# Search of crystals that contain potassium for a target formation energy

The search covers 10 crystals that contain potassium. Target: a formation energy of -0.89 eV/atom, tolerance 0.05 eV/atom. Each candidate is calculated separately with PBE+D3(BJ) in GPAW.

For each candidate, mean nearest-neighbour distance is already available from earlier calculations:

```
candidate    structure  mean nearest-neighbour distance (Å)
K2CaH2Br2       P4/mmm                                 2.69
KGaSeS            P3m1                                 2.72
KPb2       cubic Laves                                 3.52
K2ZnH2Br2       P4/mmm                                 2.46
K2Sn2O3           R-3m                                 2.32
KNbSb2O6          P4mm                                 2.08
K2CaH2I2        P4/mmm                                 2.78
K2Al2Se3S         P3m1                                 2.46
K4Ga4Se7S         P3m1                                 2.77
K2CdH2Br2       P4/mmm                                 2.58
```

Guide for crystals that contain potassium: a larger mean nearest-neighbour distance mostly means a higher formation energy, according to earlier results.

The first candidate is KGaSeS, with a formation energy of -0.21 eV/atom.

The result is above the target, so the next candidate has a smaller mean nearest-neighbour distance: KNbSb2O6, at 2.08 Å. It gives -1.71 eV/atom.

The result is below the target, so the next candidate has a larger mean nearest-neighbour distance: K2CdH2Br2, at 2.58 Å. It gives -0.88 eV/atom.

K2CdH2Br2 gives -0.88 eV/atom, which meets the target. Search complete.